We look for the strain along [100] under uniaxial stress that gives AlGaSbAs (Pmm2) a band gap of 0.168 eV, within 0.004 eV. Each run is a PBE calculation in GPAW. Pick the setting from this list: -2, 0, +1 and +2 %. Other values cannot be run.

We start at 0 %. The result is 0.159 eV. This falls short of the target. One point is not enough to choose a direction. At +1 % we get 0.170 eV. The result is within the tolerance. The search is done. An interpolation between the runs puts exactly 0.168 eV at about +0.82 %.